The task is to find the thickness of a hydrogen-capped film with (111) faces that brings the band gap of Si (diamond) to 1.53 eV, within 0.02 eV. Each run is an HSEsol calculation in VASP. The geometries come from an earlier relaxation with PBEsol. Only the settings 9.4, 12.6, 15.7 and 18.8 Å are open to us.

First run: at 15.7 Å, the result is 1.43 eV. This value is too low. One run does not show which way to go. So a second run is made at 18.8 Å, and it gives 1.37 eV. Wrong direction. The run at 9.4 Å, on the opposite side, yields 1.68 eV. Between 9.4 Å and 15.7 Å the value crosses the target. So we choose 12.6 Å next, which gives 1.53 eV. That result is close enough to the target of 1.53 eV. The search stops here.